Which of 8 crystals of three elements has an effective hole mass of 1.93 mₑ, within 0.06 mₑ? The effective hole mass is calculated for one candidate at a time with rVV10 in VASP 6.6.1.

Before choosing, we collect what is already known. Earlier calculations provide the minimum direct gap for each candidate:

```
candidate  structure  minimum direct gap (eV)
H16Se2C11        P-1                      1.4
GeSnS2        Pmc2_1                      1.3
H27C17S          P-1                      2.6
Sc2SnTe4        R-3m                      0.8
TeH3C4        P2_1/c                      1.7
Ge2As2Te5      P-3m1                      0.4
Zn2Al2Se5      P-3m1                      0.5
MoTeS             Cm                      1.1
```

To decide which candidate to try, we use what is known about crystals of three elements. Earlier results show that those with a larger minimum direct gap mostly have a larger effective hole mass.

Candidate 1 is Ge2As2Te5, with a calculated effective hole mass of 0.12 mₑ. The value is short of the target, so a crystal with a larger minimum direct gap comes next. For TeH3C4, with 1.7 eV, the result is 1.04 mₑ. To raise the result, we choose a larger minimum direct gap. The candidate H27C17S (2.6 eV) gives 3.23 mₑ. The search stops after three runs without a result. According to the results so far and the guiding rule, the minimum direct gap of the wanted crystal should lie between 1.7 eV and 2.6 eV. No candidate left untried lies within this interval. The closest value came from TeH3C4: 1.04 mₑ.